The target is a shear modulus of 118 GPa, within 5 GPa. The candidates are 17 crystals that contain silicon. They are calculated one after the other with rigid-ion Morse in LAMMPS.

The table lists the mean nearest-neighbour distance of each candidate from earlier calculations.

| candidate | mean nearest-neighbour distance (Å) |
|---|---|
| Mg2SiSnO6 (Cc) | 1.832 |
| Mg3ZnSi4O12 (C2) | 1.678 |
| Li2Al2Si3GeO12 (P1) | 1.671 |
| Zn2SiSnO6 (R-3) | 1.846 |
| SiGe2SnO8 (Immm) | 1.870 |
| Zr2TiSiO8 (C2/m) | 1.893 |
| Si3GeO8 (P2/m) | 1.825 |
| TiSiO4 (C222_1) | 1.663 |
| Zr2TiSiO8 (Cmm2) | 1.924 |
| Li2SiO3 (Cmc2_1) | 1.706 |
| Mg4SiGeO8 (F-43m) | 1.798 |
| Li4Si3GeO10 (P1) | 1.678 |
| SnSiO4 (C2) | 1.683 |
| MgZn2SiO5 (P4/nmm) | 1.791 |
| Mg3ZnSi2O8 (Pmc2_1) | 1.734 |
| MgZn3Si2Ge2O12 (P1) | 1.720 |
| SiO2 (C2) | 1.597 |

The choice is guided by earlier results. For crystals that contain silicon, a larger mean nearest-neighbour distance mostly means a higher shear modulus.

1. The search begins with MgZn2SiO5. The result is 74 GPa.
2. This is too low. The next candidate should have a larger mean nearest-neighbour distance. Zr2TiSiO8 (C2/m), at 1.893 Å, gives 121 GPa.

The result matches the target within the tolerance. The search ends with this crystal after two runs.